**Finding the biaxial strain in the plane normal to [001] that gives K2Te (antifluorite) the volume per atom we want**

Our goal here is a volume per atom of 43.94 Å³ for K2Te (antifluorite), within 0.10 Å³. We vary the biaxial strain in the plane normal to [001] and calculate each setting with PBEsol in the unnamed plane-wave code. We can only run calculations at -3, -2.5, -2, -1.5, -1, -0.5, 0, +0.5, +1, +1.5, +2 and +3 %, so those are the settings we have to work with.

The first run, at 0 %, gives 44.14 Å³.

Right now we are too high. Here the physics helps: stretching a crystal usually gives it more volume. That points us to -0.5 %, which gives 43.88 Å³.

We are within the tolerance now, so we can stop. In total it takes two runs.